### Finding a crystal with a chosen elastic constant C11 among crystals of two elements

This section records a search among 14 crystals of two elements for one with an elastic constant C11 of 108.23 GPa, with a tolerance of 10.00 GPa. Candidates are calculated one after another with PET-OMat-S using UPET 0.3.1.

Values of the mean nearest-neighbour distance for all candidates, obtained in earlier calculations, are collected in the table below.

| candidate | structure | mean nearest-neighbour distance (Å) |
|---|---|---|
| Mn2Pd | P-3m1 | 2.678 |
| AgPb | CsCl type | 3.169 |
| Co2Mo | P6_3/mmc | 2.448 |
| Au3Sn | I4/mmm | 3.018 |
| SnC4 | R3m | 1.795 |
| NbAs | I4_1md | 2.636 |
| TaN | P-62m | 2.095 |
| NiSi2 | fluorite | 2.351 |
| Ru5Mo3 | R32 | 2.519 |
| YBr3 | ReO3 type | 2.792 |
| Ta4W3 | R-3m | 2.766 |
| Ta2Mo | P-3m1 | 2.777 |
| ZrRh | CsCl type | 2.853 |
| Al2Co | I4/mmm | 2.505 |

Previous work on crystals of two elements shows that a larger mean nearest-neighbour distance usually goes with a lower elastic constant C11. Within crystals of two elements, this serves as a guide when choosing which candidate to calculate.

The first calculation, for Ta2Mo, yields 290.31 GPa. Too high, so the search moves to a larger mean nearest-neighbour distance. AgPb, at 3.169 Å, yields 48.65 GPa. A linear estimate from the last two results places the target at a mean nearest-neighbour distance of about 3.072 Å. The nearest remaining candidate is Au3Sn, at 3.018 Å, which yields 105.31 GPa. Being within the tolerance, this crystal satisfies the search, and no further candidates are examined.